Calculations with GFN1-xTB in tblite 0.8.0 were used to determine the biaxial strain in the (0001) plane at which Al2AsP (R3m) attains a mean nearest-neighbour distance of 2.3980 Å, within 0.0010 Å. Only the settings 0, +1.5, +3 and +4.5 % are accessible in the present set of runs.

The first run, at 0 %, gives 2.3857 Å. At this stage the result was too low. It is known that stretching a crystal usually moves its atoms apart, so +3 % was chosen next, giving 2.4055 Å. From a straight line through the two most recent points, the target lies at roughly +1.9 %. At +1.5 %, the closest setting available, we obtain 2.3977 Å. No further settings were tried, as this value falls within the tolerance. The search thus required three runs.